This study addressed the share of Ni replaced by Pt required for a volume per atom of 15.29 Å³ in Ta2Ni (I4/mcm), within 0.10 Å³. The volume per atom was calculated with vdW-DF-cx using VASP. Only the settings 0, 25, 50, 75 and 100 % were available for the calculations.

A first calculation was performed at 100 % and yielded 17.39 Å³.

With the first result too high at an end of the available range, all remaining candidates lay on a single side. 50 % was tried next and gave 16.37 Å³.

Since the last change was in the correct direction but too small, we continued to 25 % and obtained 15.82 Å³.

A linear estimate based on the last two runs gave about 1 %, and the next calculation was made at the nearest setting, 0 %. It gave 15.29 Å³.

The target of 15.29 Å³ was thus met within the tolerance, and no further runs were made.